Using PBEsol in VASP 6.6.1, we looked for the biaxial strain in the (001) plane at which the volume per atom of NiPdGe2 (Pmn2_1) comes to 14.64 Å³, allowing a deviation of 0.01 Å³. The available runs are restricted to -0.75, 0, +0.75 and +1.5 %, and intermediate settings were not computed.

The first run, at 0 %, gives 14.55 Å³. It is known that stretching a crystal usually gives it more volume. As the value so far is too low, the search turned to +1.5 %, where the result was 14.75 Å³. From a straight line through the two latest points, the target should lie at about +0.68 %. The closest setting, +0.75 %, gives 14.65 Å³. The target, 14.64 Å³, is thus reached within the tolerance after three runs, and the search ends.